**Finding the biaxial strain in the (11-20) plane that gives Al4C3 (R-3m) a chosen density**

For Al4C3 (R-3m), the task is to locate the biaxial strain in the (11-20) plane that gives a density of 2.76 g/cm³, with a tolerance of 0.01 g/cm³. The runs are done with PBE in CP2K. Runs exist for 0, +1.5, +3 and +4.5 % and for no other settings, so the question has to be answered on this grid.

A first calculation at +3 % yields 2.83 g/cm³. Our current result is too high. We know from physics that stretching a crystal usually lowers its density. This points to +4.5 % as the next setting, and the calculation gives 2.76 g/cm³. This agrees with the target within the tolerance, which concludes the search.